I want to find, among 11 crystals of space group Cm, one with a minimum optical phonon frequency of 38.2 cm⁻¹ within 3.0 cm⁻¹. Each candidate is calculated separately with PET-OMAD-S in UPET. The table below shows the mean nearest-neighbour distance for every candidate, taken from earlier calculations.

| candidate | mean nearest-neighbour distance (Å) |
|---|---|
| Al3Ga2Sb3As2 | 2.53 |
| Hf2Ti3VN6 | 2.08 |
| Sc5AlN6 | 2.07 |
| TaNbN | 2.14 |
| ScGa5N6 | 1.95 |
| Zn6Se5S | 2.39 |
| Ge11C | 2.29 |
| TaAl7CuMo2 | 2.61 |
| BiSb3Te4S2 | 2.84 |
| YSc3InN5 | 2.24 |
| TiTa2Nb2C5 | 2.18 |

Among crystals of space group Cm, a larger mean nearest-neighbour distance has mostly gone with a lower minimum optical phonon frequency in earlier results, and this guides my choice.

For TaNbN, my first candidate, I obtain 109.2 cm⁻¹. Too high. I move to a larger mean nearest-neighbour distance and choose Al3Ga2Sb3As2 (2.53 Å), which gives 49.8 cm⁻¹. Linear estimate: a mean nearest-neighbour distance of about 2.61 Å. Among the remaining crystals TaAl7CuMo2 is closest, with 2.61 Å, and I find 108.2 cm⁻¹. The result for TaAl7CuMo2 moved away from the target, against the rule of thumb. So the mean nearest-neighbour distance is not all that counts, and I continue the search. To bring the value down I need a larger mean nearest-neighbour distance, so I calculate BiSb3Te4S2 (2.84 Å) and find 39.3 cm⁻¹. This crystal meets the requirement, and the search ends.